Target: volume per atom of Rb2AgBiCl6 (P4/mmm) equal to 28.88 Å³, tolerance 0.30 Å³. Variable: pressure. Method: PBE. Program: VASP. Runs are available only at the following settings: 0, 2, 4 and 8 GPa.

The initial calculation at 0 GPa yields 33.68 Å³.

Because pressure lowers the volume per atom, and the value obtained so far is too high, the search moves to 2 GPa. This run gives 30.78 Å³.

Assuming a linear dependence between the last two runs gives 3.3 GPa. The closest setting available, 4 GPa, yields 29.06 Å³.

The search is terminated: the tolerance is satisfied after three runs.